# Finding the right biaxial strain in its plane for a chosen mean nearest-neighbour distance in WTeSe (single layer)

We want the biaxial strain in its plane at which WTeSe (single layer) has a mean nearest-neighbour distance of 2.612 Å, to within 0.003 Å, and we find it with Stillinger-Weber calculations in LAMMPS 22 Jul 2025. Results can be obtained for -2, -1, 0, +1 and +2 % and nothing in between.

The first run, at 0 %, gives 2.596 Å. With the current value too low, we can use a simple physical fact. Stretching a crystal usually moves its atoms apart. Following this, the search moves to +1 % and obtains 2.611 Å. This meets the target of 2.612 Å within the tolerance, so no further runs are needed. In all, the search took two runs.